# Screening crystals that contain nickel for a target bulk modulus

The task is to find which of 11 crystals that contain nickel has a bulk modulus of 159.9 GPa, within 4.0 GPa. We shall calculate the bulk modulus with PET-OMat-S in UPET, taking one candidate after another. Earlier calculations provide the following values of the volume per atom for the candidates.

| candidate | volume per atom (Å³) |
|---|---|
| InNi9Sn2 (P-6m2) | 14.11 |
| Co3NiSi8 (Pm-3m) | 12.84 |
| FeNi4 (C2/m) | 10.94 |
| ZrNbNi2Si4 (Pmmm) | 14.36 |
| NiMoSiGe (Pmm2) | 13.54 |
| CoNi2Cu2Pt (P3m1) | 12.19 |
| NiCu2Ag3Sn2 (Pmm2) | 16.72 |
| FeNiSi4 (P4/mmm) | 13.02 |
| Fe3NiB2 (Fmm2) | 9.00 |
| NiCuSe2S2 (P2/m) | 17.57 |
| Sc2Al3Ni (P-3m1) | 16.79 |

We can use earlier results for crystals that contain nickel here: those with a larger volume per atom mostly have a lower bulk modulus, so this guides the choice.

The search starts with NiCuSe2S2, for which we obtain 79.3 GPa. We are below the target, so we go to Co3NiSi8, whose volume per atom is smaller at 12.84 Å³. This gives 160.7 GPa. With 160.7 GPa, Co3NiSi8 is close enough to 159.9 GPa, so we can stop here.